# Finding the pressure that gives AlBN2 (P-6m2) a chosen volume per atom

At which pressure does the volume per atom of AlBN2 (P-6m2) reach 12.47 Å³, within 0.10 Å³? Calculations with PET-MAD-S 1.6+D3(BJ) in UPET answer this. Runs are possible at 0, 1.5, 3 and 4.5 GPa, and not at any setting in between.

The first run, at 4.5 GPa, gives 11.18 Å³. It is known that pressure lowers the volume per atom. As the value obtained so far is too low, the search moves to 1.5 GPa, and the result there is 12.03 Å³. A straight line through the last two runs reaches the target at about −0.1 GPa. The nearest available setting is 0 GPa, which gives 12.77 Å³. Since the results for 0 GPa and 1.5 GPa bracket 12.47 Å³ but neither is within the tolerance, no available setting meets the target. The closest result, 12.77 Å³, comes from 0 GPa. A linear estimate between the two puts the target at approximately 0.6 GPa.